A search of crystals of space group P-43m that contain carbon for a given density

The question in this section is which of 12 crystals of space group P-43m that contain carbon has a density of 4.936 g/cm³, to within 0.200 g/cm³. The density was calculated one candidate at a time with LDA in the unnamed plane-wave code.

The following table lists the known mean atomic mass of each candidate.

| candidate | mean atomic mass (u) |
|---|---|
| SiSn3C4 | 54 |
| Ti4Ge3C | 53 |
| Si3SnC4 | 31 |
| Nb4GeC3 | 60 |
| Ti3SnC4 | 39 |
| Ta4Ge3C | 119 |
| Si4GeC3 | 28 |
| Ti3NbC4 | 36 |
| Ge3Sn4C | 88 |
| Si4Ge3C | 43 |
| Ti3TaC4 | 47 |
| Ta4GeC3 | 104 |

The choice of candidates was guided by earlier results for crystals of space group P-43m that contain carbon, in which a higher mean atomic mass is mostly accompanied by a higher density.

1. The search started with Ti3TaC4, giving a density of 6.052 g/cm³.
2. The value is above the target, so the next candidate has a lower mean atomic mass. This is Si3SnC4 (31 u), which gives 4.599 g/cm³.
3. Based on a straight line through the last two results, the mean atomic mass needed is about 35 u. The closest remaining candidate is Ti3NbC4 (36 u), giving 4.618 g/cm³.
4. Since the result is too low, I moved to Ti3SnC4, whose mean atomic mass is higher at 39 u, and this gives 4.856 g/cm³.

This is within the tolerance, so this crystal is the one that was being looked for.